Runs with PBEsol+D3(BJ) in SIESTA 5.4.2 determine at which pressure the density of MgGeO3 (C2/c) comes to 4.490 g/cm³, within 0.010 g/cm³. Runs are possible only at the following settings: 0, 1.5, 3, 4.5 and 6 GPa.

Starting at 0 GPa gives 4.434 g/cm³. The current value is too low. It is known that pressure raises the density. The next setting is therefore 1.5 GPa, giving 4.488 g/cm³. This meets the target within the tolerance. The search ends after two runs.